We want the pressure at which the change in volume per atom of HfTiN2 (P4/mmm) comes to -2.41 %, give or take 0.10 %. Calculations with PBEsol in VASP 6.6.1 should tell us. The settings available for runs are 2.5, 5, 7.5 and 10 GPa, and only those.

We start at 2.5 GPa and get -0.84 %. Too high at the very first setting, which was already at the edge of the range. So the search can only continue on one side, and 7.5 GPa is the next stop. It returns -2.43 %. Close enough to the target of -2.41 %, so we are done after two runs.